**Dependence of the density of In6WO12 (R-3) on the biaxial strain in the (0001) plane**

The aim is to find the biaxial strain in the (0001) plane at which the density of In6WO12 (R-3) reaches 7.65 g/cm³, within 0.01 g/cm³. Calculations with PBEsol in VASP 6.6.1 are used to answer this. Calculations are available only at the settings -1.5, -0.75, 0, +0.75 and +1.5 %.

Starting at +1.5 %, the calculation produces 7.40 g/cm³.

At this stage the value was too low. It is known that stretching a crystal usually lowers its density. The search therefore turned to +0.75 %, and the result was 7.46 g/cm³.

A linear estimate from the last two results places the target near −1.63 %. The closest setting that can be used is −1.5 %, and it yields 7.65 g/cm³.

The result falls within the tolerance, which ends the search after three runs.